### Target volume per atom of SiGe (zinc blende) and the biaxial strain in the (110) plane that yields it

For SiGe (zinc blende), we vary the biaxial strain in the (110) plane until the volume per atom matches 21.57 Å³ within 0.05 Å³. All runs use PBEsol in VASP 6.6.1. The available settings are limited to -1, 0, +1 and +2 %.

We start at 0 % and obtain 21.24 Å³. So far the result is too low. From physics, stretching a crystal usually gives it more volume. This points to +2 %, and the run gives 21.91 Å³. A straight line through the last two runs reaches the target at about +1.0 %. The nearest available setting is +1 %, which gives 21.57 Å³. The search therefore ends after three runs, since the result falls within the tolerance.